This entry records the search for a crystal, among 10 crystals that contain indium, with an elastic constant C12 of 43 GPa, within 3 GPa. The elastic constant C12 is calculated with PBE in GPAW, one candidate at a time. The table below shows the volume per atom of each candidate, as obtained in earlier calculations.

| candidate | structure | volume per atom (Å³) |
|---|---|---|
| Sc2InN3 | I4/mmm | 12.0 |
| Sc3In | Cu3Au type | 23.1 |
| AlGaIn2As4 | P-42m | 26.4 |
| InCuTe2 | P3m1 | 31.1 |
| MgZnIn4O8 | F-43m | 13.2 |
| ZnIn2Ag | Heusler | 21.8 |
| AlIn2As2P | P3m1 | 26.4 |
| InAu | P4/mmm | 21.2 |
| AlInO3 | R-3c | 10.3 |
| InBAs2 | P-4m2 | 20.8 |

In earlier results for crystals that contain indium, those with a larger volume per atom have, for the most part, a lower elastic constant C12. The selection of candidates takes this into account.

The initial calculation, for AlIn2As2P, returns 37 GPa. This lies below the target. With its smaller volume per atom of 23.1 Å³, Sc3In is calculated next and gives 45 GPa. With this result inside the tolerance, the crystal sought has been found after two runs.